Given 11 crystals of three elements, we look for one whose effective electron mass equals 0.244 mₑ within 0.020 mₑ, calculating candidates one by one with vdW-DF-C09 in SIESTA. These calculations start from structures relaxed with r2SCAN.

For each candidate, the band gap from earlier calculations is:

| candidate | structure | band gap (eV) |
|---|---|---|
| MgHg3S4 | Pm | 0.4 |
| Al3InAs4 | Amm2 | 1.3 |
| In4TeS3 | P2_1 | 1.1 |
| Hf2GeN4 | Imma | 0.8 |
| MgCd3S4 | Pm | 1.6 |
| HfGe2N4 | spinel | 2.3 |
| K3SiF7 | P4/mbm | 6.3 |
| HfSn3O8 | Pmmm | 1.4 |
| Mg3Hf2O7 | Cmc2_1 | 4.5 |
| Hf5GeN8 | R-3m | 0.5 |
| Cd3Se2S | Cm | 0.7 |

Among crystals of three elements, a larger band gap mostly goes with a larger effective electron mass, according to earlier results. The search uses this rule.

The first candidate is Mg3Hf2O7. Its effective electron mass comes out as 0.411 mₑ.

The value exceeds the target, so the choice moves to a smaller band gap. HfGe2N4 (2.3 eV) gives 0.658 mₑ.

The result for HfGe2N4 moved away from the target, against the rule of thumb. The band gap is therefore not the only factor. The search continues. Since the result is too high, the next candidate should have a smaller band gap. We take Hf5GeN8 (0.5 eV) and get 0.249 mₑ.

The condition is satisfied, and the search is complete after three runs.